### Selection among crystals that contain molybdenum by band gap

The task is to find, among 12 crystals that contain molybdenum, one with a band gap of 0.75 eV ± 0.03 eV. The candidates are calculated one after another with G0W0@PBE in VASP. Structural relaxation preceded the calculations and was done with PBE+D3(BJ). The mean atomic mass of each candidate is known beforehand. The values are:

```json
[
  {"candidate": "WMo3Te2S6", "structure": "Pm", "mean atomic mass (u)": 77},
  {"candidate": "WMoS4", "structure": "Pm", "mean atomic mass (u)": 68},
  {"candidate": "Mo2SeS3", "structure": "P2_1/m", "mean atomic mass (u)": 61},
  {"candidate": "WMoO4", "structure": "Cm", "mean atomic mass (u)": 57},
  {"candidate": "MoTeS", "structure": "P6_3mc", "mean atomic mass (u)": 85},
  {"candidate": "MoTeSe", "structure": "P6_3mc", "mean atomic mass (u)": 101},
  {"candidate": "W3MoTe2Se6", "structure": "Pmm2", "mean atomic mass (u)": 115},
  {"candidate": "Mo4Se3S5", "structure": "Pm", "mean atomic mass (u)": 65},
  {"candidate": "WMo3S8", "structure": "Pmm2", "mean atomic mass (u)": 61},
  {"candidate": "W3MoS8", "structure": "P-6m2", "mean atomic mass (u)": 75},
  {"candidate": "Mo2Se3S", "structure": "P-6m2", "mean atomic mass (u)": 77},
  {"candidate": "WMoS4", "structure": "Pmma", "mean atomic mass (u)": 68}
]
```

For crystals that contain molybdenum, earlier results suggest that a higher mean atomic mass usually comes with a smaller band gap, so the choice follows that trend. The calculation for WMoS4 (Pm), the first candidate, gives a band gap of 1.24 eV. The last value is too high. Choosing a higher mean atomic mass leads to MoTeSe, with a mean atomic mass of 101 u, which gives 0.76 eV. Its result lies within the tolerance, so this is the crystal that was looked for.